**Locating the biaxial strain in the (001) plane at which Cs2HgF4 (I4/mmm) attains a given electronic permittivity**

This section reports on a search for the biaxial strain in the (001) plane at which Cs2HgF4 (I4/mmm) attains an electronic permittivity of 2.935, with a tolerance of 0.007. All runs use LDA in the unnamed code. The available settings are limited to -3, -1.5, 0, +1.5 and +3 %, and calculations at intermediate values are not possible.

The initial run was made at 0 % and produced 2.896. This value is too low, and a single run does not show in which direction to proceed. A second run was therefore made at +3 %, giving 2.818. A straight line through the last two runs reaches the target at about -1.5 %. The nearest available setting is -1.5 %, which gave 2.932. The search is therefore complete, having required three runs in total.